### The change in volume per atom of carbon-doped crystals that contain germanium and a search for a chosen value

I tried to identify which of 9 carbon-doped crystals that contain germanium has a change in volume per atom matching −1.970 % within 0.200 %. For this I ran PET-OMat-S calculations in UPET, one candidate at a time. I started from earlier calculations of the distance to the site's neighbours, which I collected for all candidates in this table:

\begin{tabular}{lrrr}
\hline
candidate & crystal structure & defect & mean distance to neighbours (Å) \\
\hline
SiGe5N8 & Pm & C-doped, cell of 28 atoms & 1.876 \\
Pd2SiGe & Pmc2\_1 & C-doped, cell of 32 atoms & 2.603 \\
Si4GeSn3 & P-43m & C-doped, cell of 32 atoms & 2.014 \\
Si5GeN8 & I-4 & C-doped, cell of 28 atoms & 1.837 \\
SiGe7 & P-43m & C-doped, cell of 64 atoms & 2.116 \\
Ge3N4 & Fd-3m & C-doped, cell of 28 atoms & 1.983 \\
Si2GeN4 & P2\_1/m & C-doped, cell of 28 atoms & 1.805 \\
Hf3Ge3N8 & R3 & C-doped, cell of 28 atoms & 2.020 \\
Si2Ge3Sn & Imm2 & C-doped, +2.4\% biaxial strain in the (001) plane, cell of 30 atoms & 2.155 \\
\hline
\end{tabular}

Among carbon-doped crystals that contain germanium, a larger distance to the site's neighbours mostly goes with a smaller change in volume per atom, according to earlier results. This helped me decide which candidate to try.

The first candidate I calculated was C-doped Si2GeN4, and its change in volume per atom came out as 1.226 %.

Because the result was too high, I looked for a larger distance to the site's neighbours and chose C-doped Si2Ge3Sn at 2.155 Å. I got −2.705 %.

The straight line through the two most recent results meets the target at a distance to the site's neighbours of about 2.090 Å. The nearest candidate still left was C-doped SiGe7 (2.116 Å), which gave −1.986 %.

This crystal matches the target of −1.970 % within the tolerance, which ended my search.